I want to find which of 10 crystals that contain silicon has a band gap of 4.7 eV, within 0.2 eV. I calculate the band gap for one candidate at a time with PBE in GPAW with local orbitals. Geometries: relaxed earlier with r2SCAN, then kept fixed for these calculations.

For each candidate I already have the mean atomic mass:

| candidate | structure | mean atomic mass (u) |
|---|---|---|
| Si2GeO6 | C222 | 25.0 |
| SiGe3O8 | C2 | 31.2 |
| Ti3TaSi4Ge4 | C2 | 60.6 |
| Hf2Si2SO7 | Cm | 46.4 |
| SiGe2SnO8 | C2 | 35.0 |
| ZnInSiN3 | Cc | 41.7 |
| Si2Ge3Sn | Cm | 65.5 |
| Si2Sn2SO7 | Cm | 36.5 |
| Y2SiGeO7 | Cm | 35.5 |
| Si3Ge | R3m | 39.2 |

Previous results for crystals that contain silicon link a higher mean atomic mass with a smaller band gap in most cases, and I choose the next candidate with that in mind.

The first candidate is Ti3TaSi4Ge4, and its band gap comes out as 0.0 eV. That is too low, so next is a crystal with a lower mean atomic mass: SiGe3O8, at 31.2 u. It gives 3.9 eV. The linear estimate from the last two results is a mean atomic mass of about 25.2 u. The closest remaining candidate is Si2GeO6, at 25.0 u, which gives 4.8 eV. Good enough: this crystal meets the target, and it took three runs.